To find out which biaxial strain in the (10-10) plane brought the density of TaMo2N3 (P-3m1) to 11.216 g/cm³ (within 0.020 g/cm³), I did a series of calculations in the unnamed plane-wave code with PBEsol. Runs were possible at -1.5, -0.75, 0, +0.75 and +1.5 % and at no other settings.

The first run, at 0 %, gave 11.412 g/cm³. The result so far was too high, and stretching a crystal usually lowers its density. That pointed to +1.5 % as the next setting, which gave 11.207 g/cm³. That was within the tolerance of the target, so the search stopped there.